The goal is a band gap of 2.56 eV for MgZn3Se2S2 (P3m1), within 0.04 eV. We change the thickness of a film with (11-20) faces and calculate the band gap with PBEsol, using Quantum ESPRESSO. The available settings are 3.9, 5.9, 7.8 and 9.8 Å. No other values can be used.

Run 1 is at 9.8 Å. We get 2.24 eV. Our first run took an end setting. The value came out too low. So we can only move in one direction. We try 7.8 Å and get 2.40 eV.

Right direction, too small a step. We continue to 5.9 Å. The result is 2.54 eV. We are close enough to 2.56 eV now, so we stop. In total we made three runs.